Crystals of the CdI2 type: selection by maximum zone-centre phonon frequency without LO shift

A search was made among 11 crystals of the CdI2 type for a maximum zone-centre phonon frequency without LO shift of 345.2 cm⁻¹, within 10.0 cm⁻¹, with each candidate calculated in turn using SevenNet-0 in SevenNet 0.13.0. For each candidate, the mean nearest-neighbour distance obtained in earlier calculations is listed in the table that follows.

| candidate | mean nearest-neighbour distance (Å) |
|---|---|
| CoAg2 | 2.725 |
| Co2Rh | 2.480 |
| BaGe2 | 2.883 |
| BaSn2 | 3.163 |
| Al2Ni | 2.476 |
| NbMo2 | 2.744 |
| Co2Ni | 2.462 |
| Al2Co | 2.438 |
| Al2Ru | 2.605 |
| Ti2N | 2.083 |
| Ta2C | 2.194 |

The choice of candidates was guided by earlier results for crystals of the CdI2 type, in which the maximum zone-centre phonon frequency without LO shift was mostly lower where the mean nearest-neighbour distance was larger.

The first candidate was Co2Ni, whose maximum zone-centre phonon frequency without LO shift came out as 269.5 cm⁻¹.

As the value fell short of the target, the next candidate was Ta2C, whose mean nearest-neighbour distance was smaller at 2.194 Å. The result was 557.2 cm⁻¹.

A straight line through the last two results put the target at a mean nearest-neighbour distance of about 2.391 Å. Of the candidates left, Al2Co came nearest, at 2.438 Å, and it gave 352.1 cm⁻¹.

The value agreed with the target of 345.2 cm⁻¹, so this crystal was taken as the one sought.